At which biaxial strain in the (100) plane does the volume per atom of Ba2TiSnO6 (P4/mmm) come to 13.96 Å³, within 0.04 Å³? We answer this with PET-OMat-S+D3(BJ) calculations in UPET 0.3.1. Calculations are available only at -1, 0, +1 and +2 %.

We begin at -1 %, which gives 13.45 Å³.

It is known that stretching a crystal usually gives it more volume. As the result was too low, the search moved to +1 % and obtained 13.83 Å³.

Drawing a straight line through the last two results gives about +1.7 % for the target. At +2 %, the nearest setting available, the result is 14.03 Å³.

The target of 13.96 Å³ lies between the results for +1 % and +2 %, which are neighbouring settings, but neither is within the tolerance. The closer one is +2 %, with 14.03 Å³. Linear interpolation between the two reaches the target at about +1.7 %.